At which pressure does the minimum direct gap of BaHfGa2O6 (I-42m) reach 5.30 eV, within 0.02 eV? Calculations with GLLB-SC in GPAW 26.7.0 answer this. The calculations used structures relaxed beforehand with PBEsol. Calculations are available only at 0, 1.5, 3, 4.5 and 6 GPa.

The first run is made at 0 GPa. The result is 4.81 eV. A result that is too low at an extreme setting leaves settings on one side only. The search therefore continued with 3 GPa. This run gave 5.06 eV. A straight line through the last two runs reaches the target at about 5.9 GPa. The nearest available setting is 6 GPa. It gives 5.29 eV. The result lies within the tolerance. No further runs were needed.